**The biaxial strain in the (111) plane at which MgO (rock salt) reaches a target mean nearest-neighbour distance**

To find where the mean nearest-neighbour distance of MgO (rock salt) equals 2.1131 Å within 0.0020 Å, we vary the biaxial strain in the (111) plane and calculate each setting with PBE in CP2K 2026.2. We compute this quantity only at -3.6, -2.4, -1.2 and 0 %.

The search begins at 0 %, which yields 2.1422 Å.

Because stretching a crystal usually moves its atoms apart and the present value is too high, we choose -2.4 % as the next setting. It gives 2.1133 Å. The result meets the tolerance, and no further runs are needed.